## Selecting among crystals that contain nitrogen by density

Which of 13 crystals that contain nitrogen has a density of 10.3 g/cm³, within 0.4 g/cm³? We answer this by calculating the density of one candidate after another with optB86b-vdW in VASP. The mean atomic mass, known beforehand for all candidates, is given in the table below.

| candidate | structure | mean atomic mass (u) |
|---|---|---|
| BSbN2 | P-6m2 | 40.15 |
| Hf2TaN | Cmmm | 137.98 |
| NbMoN2 | P-3m1 | 54.22 |
| NaSeCN | R3m | 31.99 |
| GaAlN2 | P3m1 | 31.18 |
| ScInN2 | R-3m | 46.95 |
| ZrN | WC type | 52.62 |
| SiGeN2O | Cc | 28.95 |
| LaZrN2 | R-3m | 64.54 |
| MgZr2N3Cl | P4/mmm | 40.60 |
| Hf4CN3 | Pm-3m | 96.00 |
| Nb3CN2 | Amm2 | 53.12 |
| FeN | I4/mmm | 34.93 |

Among crystals that contain nitrogen, a higher mean atomic mass mostly goes with a higher density, according to earlier results. The search uses this trend.

1. The calculation begins with BSbN2 and yields 5.5 g/cm³.
2. The value is too low. We therefore turn to Hf4CN3, whose mean atomic mass is higher at 96.00 u, and obtain 13.6 g/cm³.
3. A straight line through the last two results puts the target at a mean atomic mass of about 73.25 u. Of the remaining candidates, LaZrN2 comes nearest (64.54 u), and it gives 7.4 g/cm³.

No untried candidate has a mean atomic mass in the interval from 64.54 u to 96.00 u, which is where the results and the search rule locate the wanted crystal. The search therefore stops here. The nearest result was that of LaZrN2, 7.4 g/cm³.